I am looking for a crystal among 11 crystals that contain silver whose maximum zone-centre phonon frequency without LO shift is 252.31 cm⁻¹, within 8.00 cm⁻¹. Each candidate is calculated in turn with MACE-MPA-0 in MACE 0.3.16. Each candidate's mean atomic mass is already available and appears in the table below.

\begin{tabular}{lrr}
\hline
candidate & structure & mean atomic mass (u) \\
\hline
Cu2Ag2Au3Sn2 & P3m1 & 130 \\
Al5NiAg2 & Pmm2 & 51 \\
Fe5Ni4AgPt2 & Pmm2 & 84 \\
AgMo & P2\_1/m & 102 \\
Al8NiAgIr2 & C222 & 64 \\
In3Ag3Sb2 & Pmm2 & 114 \\
MgCoAgSb & Pmn2\_1 & 78 \\
Ba2LaAg3O7 & Pmmm & 65 \\
La2GaAgAu4 & R-3m & 155 \\
Na3Ag3Au2Se4 & Cm & 92 \\
Co3Ag3Sn2 & R3m & 92 \\
\hline
\end{tabular}

For crystals that contain silver, those whose mean atomic mass is higher have mostly had a maximum zone-centre phonon frequency without LO shift that is lower, according to earlier results. That guides which candidate comes next.

First candidate: Al5NiAg2, with a maximum zone-centre phonon frequency without LO shift of 304.34 cm⁻¹. The result is above the target. I turn to a crystal with a higher mean atomic mass, Al8NiAgIr2 (64 u), which gives 335.16 cm⁻¹. The result for Al8NiAgIr2 moved away from the target, against the rule of thumb, so mean atomic mass is not all that matters. The search continues. Since the value is too high, a higher mean atomic mass is needed. Fe5Ni4AgPt2 has 84 u and gives 241.50 cm⁻¹. A linear estimate from the last two results gives a mean atomic mass of about 82 u. The closest remaining candidate is MgCoAgSb (78 u). Its result is 257.17 cm⁻¹. This is the crystal that was looked for, so the search ends here.